Which of 14 films with (001) faces has a work function of 4.57 eV, within 0.03 eV? I calculated the work function for one candidate at a time, using PBEsol in GPAW.

Earlier calculations already give the mean nearest-neighbour distance of every candidate. They are listed below.

```
candidate,crystal structure,film,mean nearest-neighbour distance (Å)
GeO2(001),I4_1/amd,4.6 Å,1.91
TiSe(001),Pnma,9.3 Å,2.50
SrSi2(001),P4_132,4.9 Å,2.61
W3Si4Ge2(001),–,"12 Å, Ge at the surface",2.60
AlCo(001),P2_13,9.1 Å,2.37
Fe2MoB4(001),Immm,12.5 Å,1.94
FeNi(001),Pmma,12.9 Å,2.44
TaGe2(001),Fddd,6.7 Å,2.66
TiTaSi(001),–,"7 Å, Ta at the surface",2.58
HfNi(001),–,"8 Å, Hf at the surface",2.55
TiAl(001),C2/m,17.3 Å,2.72
TiCu(001),P4/nmm,11.7 Å,2.56
CoSi(001),P2_13,11.0 Å,2.30
YP(001),rock salt,8.4 Å,2.76
```

Among films with (001) faces, a larger mean nearest-neighbour distance has mostly gone with a smaller work function in earlier results. That guided the choice here.

For GeO2(001), the first candidate, the result is 6.66 eV. Above the target. TaGe2(001) has a larger mean nearest-neighbour distance, 2.66 Å, and gives 4.43 eV. A linear estimate through the last two results puts the mean nearest-neighbour distance at about 2.61 Å. The nearest remaining crystal, SrSi2(001) at 2.61 Å, gives 3.39 eV. Contrary to expectation from mean nearest-neighbour distance, the result for SrSi2(001) lies further from the target. The search continues with another candidate. Since the value is too low, the next choice is CoSi(001), whose mean nearest-neighbour distance is smaller at 2.30 Å. The result is 4.58 eV. So this crystal is the one that was wanted, and no further candidates need to be checked.